Runs with PBEsol in VASP were carried out on Ti3SbO2 (P-3m1) to find the pressure that gives a lattice parameter c of 9.12 Å, within 0.01 Å. Runs are possible at 0, 3, 6, 9 and 12 GPa and at no other settings.

A first run was made at 0 GPa, giving 9.25 Å. The result so far is too high. Given that pressure usually shortens the lattice parameters, the appropriate next setting is 6 GPa, and the value obtained with it is 9.16 Å.

Drawing a straight line through the last two results gives about 8.7 GPa for the target. At 9 GPa, the nearest setting available, 9.12 Å was found. The result lies within the tolerance of the target, and no further runs are made. In total, three runs were required.